The aim is to find the pressure at which the lattice parameter a of MnCo3Ni (R3m) comes to 2.418 Å, within 0.001 Å, using PBEsol calculations in VASP 6.6.1. The accessible settings are limited to 0, 2, 4 and 6 GPa, and no intermediate values can be run.

The first run, at 2 GPa, gives 2.429 Å. Because pressure usually shortens the lattice parameters, a value that is too high indicates which side to search next. The choice is 4 GPa, giving 2.423 Å. Using a straight line through the last two runs, the estimate is about 5.7 GPa. The nearest setting, 6 GPa, yields 2.417 Å. This is within the tolerance of the target, and the search ends.